## Finding the biaxial strain in the (010) plane at which ZrTaC2 (Pmm2) reaches a set in-plane stress

At which biaxial strain in the (010) plane does the in-plane stress of ZrTaC2 (Pmm2) come to 2.806 GPa? The tolerance is 0.500 GPa. Runs are done with PBE in VASP. The available settings are -1, -0.5, +0.5 and +1 %. No others can be run.

The first run is at +1 %. It gives 5.278 GPa.

The value so far is too high. It is known that more stretching needs more tensile stress. So the next setting is -0.5 %. It gives -2.794 GPa.

By a straight line through the last two results, the target lies near +0.54 %. +0.5 % is the closest setting available. It yields 2.685 GPa.

The value is within the tolerance. The target was 2.806 GPa. Runs made: three runs.